## Which pressure gives LaP (rock salt) the wanted change in volume per atom

This section looks for the pressure at which the change in volume per atom of LaP (rock salt) is −2.4 %, within 0.3 %. All runs use PBEsol in VASP. The accessible settings are limited to 2, 4, 6 and 8 GPa, and no intermediate values can be run.

A first run at 4 GPa yields −4.6 %.

Too low so far. With only one run the direction is unknown, so 8 GPa is tried next and gives −8.3 %.

A straight line through the last two runs reaches the target at about 1.6 GPa. The nearest available setting is 2 GPa, which gives −2.4 %.

The search is complete, since this value is within the tolerance.